This search goes through 9 gadolinium-doped crystals to find one with a change in volume per atom of 4.89 %, within 0.10 %. The change in volume per atom is calculated with PET-OMat-S in UPET, one candidate at a time.

From earlier calculations we already know the distance to the site's neighbours of each candidate. The table lists them.

```
candidate,crystal structure,defect,mean distance to neighbours (Å)
SrTiO3,cubic perovskite,"Gd-doped, cell of 40 atoms",2.152
MoN,P6_3/mmc,"Gd-doped, cell of 32 atoms",2.335
PbSe,rock salt,"Gd-doped, cell of 32 atoms",2.967
HfN,rock salt,"Gd-doped, cell of 32 atoms",2.359
Rh,fcc,"Gd-doped, cell of 27 atoms",2.771
LiNbO3,R3c,"Gd-doped, cell of 40 atoms",2.227
CdS,zinc blende,"Gd-doped, cell of 32 atoms",2.660
CeO2,fluorite,"Gd-doped, cell of 24 atoms",2.399
Ce2YO3,P-3m1,"Gd-doped, cell of 24 atoms",2.412
```

What do earlier results for gadolinium-doped crystals tell us? Mostly, a larger distance to the site's neighbours goes together with a smaller change in volume per atom, and we will let this guide the choice.

First on the list is Gd-doped LiNbO3, which gives a change in volume per atom of 2.83 %.

Because the result is too low, we choose Gd-doped SrTiO3, whose distance to the site's neighbours of 2.152 Å is smaller. Its result is 4.95 %.

This crystal matches the target, which ends the search after two runs.